# Searching crystals of space group I-42d for a chosen minimum direct gap

In this example, the question is which of 12 crystals of space group I-42d has a minimum direct gap of 5.54 eV, within 0.20 eV. We calculate the minimum direct gap for one candidate at a time, using HSE06@PBE in GPAW 26.7.0. One detail to keep in mind is that the crystal structures were relaxed with PBEsol before these calculations were made.

The mean atomic mass of each candidate is already known, as listed in the table below.

| candidate | mean atomic mass (u) |
|---|---|
| MgGeP2 | 40 |
| SiSe2 | 62 |
| B2PN | 17 |
| Zn2SnO4 | 45 |
| MgZnO2 | 30 |
| ZnSiAs2 | 61 |
| ZnCl2 | 45 |
| MgSnAs2 | 73 |
| MgCN2 | 16 |
| Lu2MgS4 | 72 |
| YGaN2 | 47 |
| BeSiN2 | 16 |

Earlier results for crystals of space group I-42d show that those with a higher mean atomic mass mostly have a smaller minimum direct gap. We can use this to guide the choice. Starting with MgGeP2, the calculation yields 2.05 eV. Because the result is too low, we choose MgCN2, whose mean atomic mass of 16 u is lower. Its result is 5.65 eV. Here we have found the crystal we wanted, after two runs.